For NiGe (Pnma), the biaxial strain in the (010) plane is sought at which the volume per atom equals 13.215 Å³ within a tolerance of 0.009 Å³. The volume per atom is calculated with PBEsol using the unnamed code. Calculations are available only at -0.8, 0, +0.8 and +1.6 %.

The first run, at 0 %, gives 13.105 Å³. So far the result is too low. It is known that stretching a crystal usually gives it more volume. The search therefore moves to +0.8 %, and the result there is 13.160 Å³. A linear estimate from the last two runs places the target at about +1.60 %. The run is made at +1.6 %, the nearest available setting, and gives 13.221 Å³. This satisfies the tolerance. The search therefore ends, having required three runs in total.

For reference, all runs are collected in the table below in chronological order.

\begin{tabular}{lr}
\hline
strain (\%) & volume per atom (Å³) \\
\hline
0 & 13.105 \\
0.8 & 13.160 \\
1.6 & 13.221 \\
\hline
\end{tabular}